The task is to find the pressure at which SiGe2 (C2/m) has a density of 4.679 g/cm³, give or take 0.020 g/cm³. We use PBE in VASP 6.6.1 and try one setting after another. Only 0, 2, 4 and 8 GPa are available as settings for the runs, and any answer must be chosen from among them.

At 0 GPa, the starting point of the search, the result is 4.260 g/cm³. Because the current value is too low, we need to push it the other way. Here a basic physical fact helps: pressure raises the density. Following it, we choose 4 GPa and obtain 4.484 g/cm³. The last two runs define a straight line that crosses the target at around 7.5 GPa. At 8 GPa, the closest setting to that, the result is 4.675 g/cm³. The result lies within the tolerance, which means the search is finished. Reaching 4.679 g/cm³ took three runs.